The search covers 11 crystals that contain oxygen. For each candidate, SIESTA 5.4.2 calculates the volume per atom with vdW-DF-C09. The target is 14.19 Å³, with a tolerance of 0.30 Å³. The mean atomic mass of every candidate is already known and is listed below.

```
candidate                  mean atomic mass (u)
Mg2GeO4 (spinel)                           26.5
Mg3VO4 (Pm-3m)                             23.5
LiNbO3 (R3c)                               29.6
BaPbO3 (cubic perovskite)                  78.5
Sr3VO4 (Pm-3m)                             47.2
KLaZrNbO6 (F-43m)                          45.8
LiSbSeO (R3m)                              55.9
Sc3TiAl2O9 (P4/mmm)                        25.4
LuAlO3 (R3c)                               50.0
LiAlO2 (P6_3/mmc)                          16.5
LaCuSeO (P4/nmm)                           74.4
```

Among crystals that contain oxygen, a higher mean atomic mass mostly goes with a larger volume per atom. The search uses this to choose the next candidate.

The search starts with LaCuSeO. The result is 17.74 Å³.

The result lies above the target. The search moves to a lower mean atomic mass. The next candidate is LuAlO3, with 50.0 u. It yields 10.01 Å³.

From the two latest results, a linear estimate puts the target at a mean atomic mass of 63.2 u. The next candidate is LiSbSeO, whose mean atomic mass is 55.9 u. The calculation gives 17.30 Å³.

No crystal meeting the target of 14.19 Å³ was found. The search rule and the computed results narrow the mean atomic mass to the range from 50.0 u to 55.9 u. None of the candidates not yet computed lies within that range. The closest computed value was 17.30 Å³, for LiSbSeO.